Target: band gap of 3.92 eV for KTaO3 (cubic perovskite), within 0.01 eV. Setting to vary: biaxial strain in the (001) plane. Calculations with HSE06@PBE in GPAW. Crystal structures: relaxed with PBEsol first. The values here were calculated on those. We can compute at -0.75, 0, +0.75 and +1.5 % and at no other settings.

First calculation at 0 % gives 3.95 eV.

Too high. One run does not show which way to go. Second run at +0.75 %: 3.90 eV.

Target 3.92 eV sits between 0 % and +0.75 %. No available setting in between. Neither result is within the tolerance. Closest: +0.75 %, 3.90 eV. Straight-line estimate for the target: about +0.45 %.